# Band gap of CaGaGeH (P3m1) as a function of biaxial strain in the (0001) plane

At what biaxial strain in the (0001) plane does the band gap of CaGaGeH (P3m1) come to 0.37 eV, within 0.01 eV? To answer this, we carried out PBE calculations with GPAW. Runs could be performed only at -1, 0, +1 and +2 %.

At 0 %, the first calculation yields 0.45 eV. The value is above the target. Since one run alone cannot tell us which way to go, we tried -1 % next and obtained 0.46 eV.

The change was in the wrong direction, so we tried +1 %, on the opposite side. This gives 0.37 eV. The result falls within the tolerance, which completes the search after three runs.